**A crystal with a set volume per atom among crystals that contain selenium**

This search looks for a volume per atom of 28.04 Å³, within 0.20 Å³, among 10 crystals that contain selenium, calculating one candidate at a time with Stillinger-Weber in LAMMPS 22 Jul 2025. Each candidate's mean atomic mass is known in advance and listed below.

\begin{tabular}{lr}
\hline
candidate & mean atomic mass (u) \\
\hline
Cd5HgTeSe5 (P3m1) & 107.1 \\
ZnHgSe2 (P-4m2) & 106.0 \\
Cd4HgSe5 (P6\_3mc) & 104.5 \\
Zn2Cd2Hg2Se3S3 (Pc) & 90.8 \\
Cd2Hg2Te3Se (R3m) & 136.0 \\
Cd2HgSeS2 (I-4m2) & 94.8 \\
Cd2SeS (Pmc2\_1) & 84.0 \\
Zn3CdSe2S2 (P3m1) & 66.3 \\
Zn2SeS (P6\_3mc) & 60.4 \\
HgCdSe2 (P-4m2) & 117.7 \\
\hline
\end{tabular}

Within crystals that contain selenium, earlier results indicate that the volume per atom is mostly larger where the mean atomic mass is higher. This guides which candidate comes next.

First calculated is Cd2SeS: 26.23 Å³.

A higher mean atomic mass should raise the result, so Cd2HgSeS2 (94.8 u) follows and gives 25.85 Å³.

Against the rule of thumb, Cd2HgSeS2 lands further from the target. The mean atomic mass alone does not decide the outcome, and the search continues. Since the result lies below the target, ZnHgSe2 comes next, with a higher mean atomic mass of 106.0 u. Its value is 25.32 Å³.

The result for ZnHgSe2 moved away from the target, against the rule of thumb, so the mean atomic mass is not all that counts. The search goes on. A higher mean atomic mass should raise the result, so HgCdSe2 (117.7 u) follows and gives 27.91 Å³.

This crystal is the one sought, and the search ends.